At which pressure does BaO2 (I4/mmm) have a lattice parameter a of 3.71 Å, within 0.01 Å? Calculations with PET-OMat-S+D3(BJ) in UPET provide the answer. It is worth keeping in mind that the runs are limited to a fixed set of settings, namely 0, 2.5, 5, 7.5 and 10 GPa.

At 2.5 GPa, the starting point, the result is 3.80 Å.

As pressure usually shortens the lattice parameters, and the present value is too high, the search moves towards 7.5 GPa. With this setting we obtain 3.74 Å.

A linear estimate based on the last two runs places the target at roughly 10.0 GPa. At 10 GPa, the closest setting we can use, the result is 3.71 Å.

The result therefore meets the target of 3.71 Å within the tolerance, and we end the search.